The aim here is to find the biaxial strain in the (001) plane at which In3Ag5Sb4 (Pmm2) has a strain normal to the plane of 2.459 %, within 0.200 %. The calculations use PBEsol in VASP 6.6.1. The available runs cover -1.6, -0.8, +0.8 and +1.6 %, and nothing in between or beyond.

We start at −0.8 %, which gives 1.080 %.

So far the result is too low. We know that a crystal that is stretched in a plane usually gets thinner across it, so the search moves to −1.6 %. That run gives 2.340 %. This is close enough to the target of 2.459 %, and the search ends after two runs.